# The band gap of MgZnBrN (R3m) as a function of pressure

At which pressure does the band gap of MgZnBrN (R3m) reach 1.281 eV, within 0.006 eV? This is answered by calculations with PBE+D3(BJ) in Quantum ESPRESSO 7.5. For this question, the available settings are 0, 0.5, 1 and 1.5 GPa only.

Starting at 0 GPa, the calculation gives 1.205 eV. An extreme setting was used first, and the value it produced is below the target. Because no setting lies further out, the search proceeds inward to 0.5 GPa, which gives 1.234 eV. A linear estimate gives about 1.31 GPa. The next run uses the nearest available setting, 1.5 GPa, and yields 1.292 eV. With the target enclosed by the runs at 0.5 GPa and 1.5 GPa, we run at 1 GPa, which lies between them, and obtain 1.263 eV. The target of 1.281 eV falls between the results of two adjacent settings, 1 GPa and 1.5 GPa. Both miss the tolerance. The nearer result belongs to 1.5 GPa and is 1.292 eV. On a straight line between the two results, the target is reached at about 1.31 GPa.